### Matching a target minimum optical phonon frequency within a set of crystals of space group P3m1

The 10 candidates are crystals of space group P3m1, and the aim is a minimum optical phonon frequency of 150.59 cm⁻¹ within 5.00 cm⁻¹. Calculations use r2SCAN in the unnamed code, one candidate per run.

Known mean nearest-neighbour distance of the candidates, from previous calculations:

| candidate | mean nearest-neighbour distance (Å) |
|---|---|
| TaVN | 2.06 |
| Ga4In2Sb3As3 | 2.55 |
| ZrAl2W3C2 | 2.30 |
| InAlN2 | 1.97 |
| ZnCd5Te4Se2 | 2.71 |
| Cd3HgSe4 | 2.66 |
| MgS | 2.45 |
| HfTi3Al2C2 | 2.32 |
| Zn3TeSeS | 2.44 |
| Ga6SbAs4P | 2.45 |

Earlier results for crystals of space group P3m1 show that those with a larger mean nearest-neighbour distance mostly have a lower minimum optical phonon frequency. This was used to guide the choice. For Zn3TeSeS, taken first, the minimum optical phonon frequency is 31.63 cm⁻¹. Too low. Next comes InAlN2, whose mean nearest-neighbour distance is smaller (1.97 Å). Result: 151.15 cm⁻¹. This crystal matches the target, so the search is stopped. Total: two runs.